**Matching a required electron affinity within a set of films with (110) faces that contain phosphorus**

This entry documents a search among 14 films with (110) faces that contain phosphorus for an electron affinity of 3.803 eV (tolerance 0.100 eV), evaluating candidates individually with PBEsol in Quantum ESPRESSO. The table below lists, for each candidate, the band gap obtained in earlier calculations.

| candidate | crystal structure | film | band gap (eV) |
|---|---|---|---|
| Ga2InP3(110) | Cmc2_1 | 7.7 Å | 1.76 |
| Al5As2P3(110) | – | 10 Å, As at the surface | 0.75 |
| Ga3AsP2(110) | Cmc2_1 | 11.4 Å | 1.27 |
| NaPN2(110) | I-42d | 7.0 Å | 2.90 |
| Mg2P2O7(110) | C2/m | 15.0 Å | 5.03 |
| YInP2(110) | – | 8 Å, Y at the surface | 0.51 |
| SrCaPBr(110) | P4/mmm | 9.2 Å | 0.53 |
| InP(110) | zinc blende | 10.4 Å | 0.98 |
| In2SbP(110) | – | 8 Å, Sb at the surface | 0.45 |
| BP(110) | zinc blende | 16.0 Å | 0.28 |
| GaInP2(110) | I-42d | 6.0 Å | 0.53 |
| AlP(110) | zinc blende | 5.8 Å | 0.33 |
| Al5P3N2(110) | – | 10 Å, N at the surface | 0.24 |
| AlPO4(110) | C222_1 | 10.2 Å | 5.14 |

In earlier results for films with (110) faces that contain phosphorus, the electron affinity was mostly smaller when the band gap was larger. This tendency is used to select among the candidates. Calculated first, YInP2(110) has an electron affinity of 3.944 eV. The value is above the target. Next comes a crystal with a larger band gap: Al5As2P3(110), at 0.75 eV. Its result is 4.729 eV. Al5As2P3(110) moved the result away from the target, showing that the band gap is not all that matters. To bring the result down, a crystal with a larger band gap is chosen, namely NaPN2(110) at 2.90 eV, and it yields 2.323 eV. On a straight line through the last two points, the target corresponds to a band gap of approximately 1.58 eV. The nearest remaining crystal, Ga2InP3(110) (1.76 eV), gives 3.782 eV. With this result the target of 3.803 eV is met within the tolerance, and this crystal is therefore the answer.